Adjusting the biaxial strain in the (0001) plane to obtain a chosen band gap for PbI2 (CdI2 type)

To find out at which biaxial strain in the (0001) plane the band gap of PbI2 (CdI2 type) equals 2.056 eV to within 0.007 eV, a series of LDA calculations was run in Elk. Before these calculations, the structures of the crystals had been relaxed with a different method, rev-vdW-DF2. Only the settings -3, -1.5, 0, +1.5 and +3 % were available for the runs.

The first run, at +1.5 %, gives 2.002 eV.

This is too low, and one run alone does not show which way to go, so a second run was made at +3 %, which gives 1.941 eV.

A linear estimate from the last two runs puts the target near +0.2 %, so I chose the nearest available setting, 0 %, where the result is 2.022 eV.

The last two runs give a straight line that meets the target at roughly -1.3 %, and the run at the closest available setting, -1.5 %, gives 2.052 eV.

This value is sufficiently close to the target, and so no further runs were needed.